## Finding the biaxial strain in the (0001) plane that gives In4As3P (R3m) the wanted mean nearest-neighbour distance

At which biaxial strain in the (0001) plane does In4As3P (R3m) have a mean nearest-neighbour distance of 2.6218 Å? We accept a deviation of 0.0003 Å. The calculations use GFN1-xTB in tblite. Only the settings 0, +1.5, +3 and +4.5 % can be used for the runs.

First we calculate at 0 %. This gives 2.6096 Å. With +1.5 % we get 2.6178 Å. We chose this setting because the last value was too low and stretching a crystal usually moves its atoms apart. Right direction, too small a step. We continue to +3 %. The result is 2.6213 Å. That was the right direction, but we are not there yet. Next we run at +4.5 %. It gives 2.6220 Å. We are close enough to 2.6218 Å now, so we stop. In total we made four runs. If we interpolate between the runs, we get exactly 2.6218 Å at about +4.07 %.